Here we search 14 crystals of three elements for a band gap of 1.84 eV, allowing 0.10 eV either way. Every calculation is a PBE+D3(BJ) run in SIESTA 5.4.2, made for one candidate before moving on. Before these calculations were made, each structure was relaxed using r2SCAN.

The table lists the candidates together with their mean atomic masses, which are already known.

```
candidate,mean atomic mass (u)
Al4GaSb5 (Imm2),79
In3AsP2 (P3m1),80
CaAgAs (P6_3/mmc),74
SnSiO4 (Pmn2_1),35
Zn2TeSe (P3m1),84
CaSb2O6 (P-31m),42
AgGaS2 (I-42d),60
MgZnSe2 (P3m1),62
Cd5Se4S (Imm2),91
CaClF (P6_3/mmc),32
MgGeP2 (Pna2_1),40
NaBiS2 (R-3m),74
Al2InSb3 (Cm),89
GaAlAs2 (R3m),62
```

For crystals of three elements, earlier results indicate that the band gap is mostly smaller where the mean atomic mass is higher. We let this steer the search.

We begin with Zn2TeSe, and its band gap is found to be 0.71 eV. To bring the value up, we move to MgZnSe2, whose mean atomic mass of 62 u is lower. Its result is 1.87 eV. With this result we have found the crystal sought, and the search ends.